Calculations with LDA in CP2K are used, one candidate at a time, to find which of 11 crystals of space group Pm reaches a mean nearest-neighbour distance of 1.39 Å, allowing 0.03 Å. The candidates are listed below together with their known mean atomic mass.

\begin{tabular}{lr}
\hline
candidate & mean atomic mass (u) \\
\hline
Al3BSb2N2 & 45.4 \\
Cd4Te2SeS & 102.0 \\
ZrTi3O8 & 30.2 \\
ZnHg3TeSe2S & 123.1 \\
Si6GeC & 31.6 \\
Si3Ge & 39.2 \\
MoTeSe & 100.8 \\
TiCdH2O4 & 28.3 \\
Si7PbC8 & 31.2 \\
AlGa3As2P2 & 56.0 \\
Zr2CN & 52.1 \\
\hline
\end{tabular}

Among crystals of space group Pm, a higher mean atomic mass has generally gone together with a larger mean nearest-neighbour distance in earlier results, which helps to decide which candidate to try.

1. The first candidate is AlGa3As2P2, with a calculated mean nearest-neighbour distance of 2.36 Å.
2. The value is too high, which points to a lower mean atomic mass. The next choice, ZrTi3O8 at 30.2 u, yields 1.84 Å.
3. As the result is too high, the search moves to a lower mean atomic mass and takes TiCdH2O4 (28.3 u), which comes out at 1.40 Å.

This result lies within the tolerance, and the crystal is the one sought.